The target is a volume per atom of 11.84 Å³ for BP (zinc blende). A deviation of up to 0.01 Å³ is acceptable. We change the strain along [111] under uniaxial stress and calculate with GFN1-xTB in tblite. Only the following settings can be chosen for a run: -1.5, -1, -0.5 and 0 %.

First we try 0 %. We obtain 11.97 Å³. The current value is too high. Here the physics helps, since stretching a crystal usually gives it more volume. The next setting is therefore −1 %. It gives 11.88 Å³.

A straight line through the two latest points crosses the target at roughly −1.44 %. So we go to −1.5 %, the nearest setting. This gives 11.84 Å³. The result is close enough to the target of 11.84 Å³. We can stop the search now.